Screening crystals of space group P3m1 for a target volume per atom

We search 12 crystals of space group P3m1 for a crystal whose volume per atom is 20.77 Å³ to within 0.70 Å³. Each candidate is calculated separately with r2SCAN+D3(BJ), using VASP.

The following table lists the candidates together with their known mean atomic mass.

```
candidate    mean atomic mass (u)
AlGaSbP                        62
GaH2N                          21
Bi5SbTe7Se2                   148
Sc5SbTe7Se2                    93
Si4PbC5                        38
ZnCd5Se3S3                     80
Sn5Se7S3                       83
Zr2TeSe3                       91
NbWTeSe3                      107
PTeI                           95
NbMo2Se3S3                     69
ZrHf2SeS5                      76
```

The choice is guided by earlier results for crystals of space group P3m1, in which a higher mean atomic mass mostly goes with a larger volume per atom.

The search begins with Si4PbC5, for which the volume per atom is 11.69 Å³.

The value is too low. Sn5Se7S3, whose mean atomic mass is higher at 83 u, comes next and gives 25.26 Å³.

From a straight line through the two most recent results, the target corresponds to a mean atomic mass of about 68 u. The closest remaining crystal is NbMo2Se3S3 (69 u), with a result of 19.41 Å³.

We next take ZrHf2SeS5, whose mean atomic mass of 76 u is closest to the linear estimate of 72 u from the last two results. It gives 22.82 Å³.

The outcome of this search is negative. Based on the results in hand and on the rule that steered the choice of candidates, we expected the right crystal to have a mean atomic mass somewhere between 69 u and 76 u. The remaining candidates all lie outside that range, so no further run was set up. Of the crystals computed, NbMo2Se3S3 gave the nearest value, 19.41 Å³.